Here's the question. We have 16 crystals of space group R3. Which one has an elastic constant C33 of 194 GPa, within 8 GPa? We calculate the elastic constant C33 with SevenNet-l3i5+D3(BJ) in SevenNet 0.13.0, one candidate at a time.

The table below shows the mean nearest-neighbour distance for each candidate. We have these from earlier calculations.

```
candidate	mean nearest-neighbour distance (Å)
Na2TaNbO6	2.02
Cu2GeSnO6	1.96
ScAlIn2O6	1.99
MgCdSn2O6	2.08
MgHf2CdO6	2.07
La5AlO9	2.17
AlGaIn2S6	2.42
Mg2HfTiO6	1.97
HfZn2PbO6	2.03
LaScFeBiO6	2.10
ScAl5N6	1.90
Zn2SiSnO6	1.88
KLiTa2O6	2.02
ZrTiZn2O6	1.97
CdGeCl6	2.36
ScAlGa2O6	1.93
```

For crystals of space group R3, a larger mean nearest-neighbour distance mostly goes with a lower elastic constant C33. That is what earlier results show. So it guides our choice.

We start with LaScFeBiO6. Its elastic constant C33 comes out at 93 GPa.

That's below the target. We go for a smaller mean nearest-neighbour distance: ScAl5N6, with 1.90 Å. Result: 246 GPa.

Too high. So next we want a larger mean nearest-neighbour distance. That's KLiTa2O6, at 2.02 Å. It gives 206 GPa.

Draw a straight line through the last two results. Target at a mean nearest-neighbour distance of about 2.06 Å. So we take MgHf2CdO6, whose mean nearest-neighbour distance is 2.07 Å. That gives 180 GPa.

From the last two points, a straight line gives a mean nearest-neighbour distance of roughly 2.04 Å. HfZn2PbO6 is closest among the rest, at 2.03 Å. We get 197 GPa.

So this is the crystal we were looking for.